Here the question is which of 12 crystals of space group P-3m1 has a minimum direct gap of 3.412 eV, within 0.200 eV. To answer it, I calculate the minimum direct gap with PBE in GPAW, one crystal at a time. Before these calculations, I relaxed the crystal structures with PBEsol.

The mean atomic mass of each candidate is already known and is listed below.

| candidate | mean atomic mass (u) |
|---|---|
| ScAl3O6 | 22 |
| Sc2AlN3 | 26 |
| Pb6SeS5 | 124 |
| LaScIn2O6 | 51 |
| ScIn3O6 | 49 |
| Al2InN3 | 35 |
| BaAg2S2 | 83 |
| Pb3SeS2 | 127 |
| K3NaS2O8 | 24 |
| Sr2TiSnS6 | 53 |
| ScGa3O6 | 35 |
| Li5AgCl6 | 30 |

Earlier results for crystals of space group P-3m1 show that those with a higher mean atomic mass mostly have a smaller minimum direct gap. I use this to guide my choice.

My first calculation is for Pb3SeS2, and it gives 0.233 eV. To bring the value up, I go to a crystal with a lower mean atomic mass: Sr2TiSnS6 (53 u). It gives 0.227 eV. The result for Sr2TiSnS6 moved away from the target, against the rule of thumb, so the mean atomic mass is not all that counts. I carry on with the search. Since the value is too low, I choose a crystal with a lower mean atomic mass, namely ScAl3O6 at 22 u. Its result is 4.327 eV. If I draw a straight line through the last two results, the target falls at a mean atomic mass of about 29 u. The closest remaining candidate is Li5AgCl6, at 30 u, and it yields 3.507 eV. That matches the target of 3.412 eV, and I stop after four runs.